We search for the pressure at which the band gap of Cs2O (R-3m) reaches 1.71 eV within 0.03 eV, computing each run with r2SCAN in VASP. The setup permits runs at 0, 0.5, 1 and 1.5 GPa. No intermediate or further settings enter the calculation.

Starting at 0.5 GPa, we find 1.54 eV. We are below the target and do not yet know the direction, so we probe 1.5 GPa. The result is 1.83 eV. A straight line through the two latest runs points to about 1.09 GPa. The closest available setting, 1 GPa, returns 1.70 eV. This lies within the tolerance, and the search ends after three runs.

The following table records each run in the sequence in which it takes place.

```
pressure (GPa),band gap (eV)
0.5,1.54
1.5,1.83
1,1.70
```